On the biaxial strain in the (001) plane required for a given in-plane stress of Cd2Pb3Se5 (C2/m)

The aim is to find the biaxial strain in the (001) plane at which the in-plane stress of Cd2Pb3Se5 (C2/m) equals −1.01 GPa, within a tolerance of 0.20 GPa. The calculations use PBEsol in GPAW 26.7.0. The set of settings at which calculations were possible is limited to -2, -1, +1 and +2 %.

The first calculation, at +2 %, gives 2.01 GPa.

Given that the present result is too high, and given that more stretching needs more tensile stress, the appropriate next setting is −1 %. It gives −1.12 GPa. This value meets the target of −1.01 GPa within the tolerance, so no further runs are required.